## Which of the crystals of space group P4/mmm has the wanted density

This search covers 10 crystals of space group P4/mmm. The target is a density of 5.9 g/cm³, within 0.2 g/cm³, and each candidate gets its own PBE run in VASP. Known values of the mean atomic mass for the candidates:

| candidate | mean atomic mass (u) |
|---|---|
| LiTi2GaO6 | 26.84 |
| PtIrSi4 | 83.27 |
| MnNi5Pt6 | 126.57 |
| LiAg | 57.41 |
| HfVN2 | 64.36 |
| CsKSn2I6 | 117.08 |
| AlNi | 42.84 |
| Ba2RuSnO6 | 59.04 |
| MgCdS2 | 50.21 |
| LiHgO | 74.51 |

Among crystals of space group P4/mmm, mean atomic mass and density mostly rise together: a higher mean atomic mass tends to mean a higher density. This guides our choice.

The search begins with PtIrSi4. The result is 8.7 g/cm³. Since the result is too high, the next candidate has a lower mean atomic mass: Ba2RuSnO6, at 59.04 u, giving 7.0 g/cm³. Fitting a straight line to the last two results points to about 43.36 u in mean atomic mass. Among those left, AlNi is nearest with 42.84 u. Its result is 5.9 g/cm³. That is the crystal we were after. The search ends.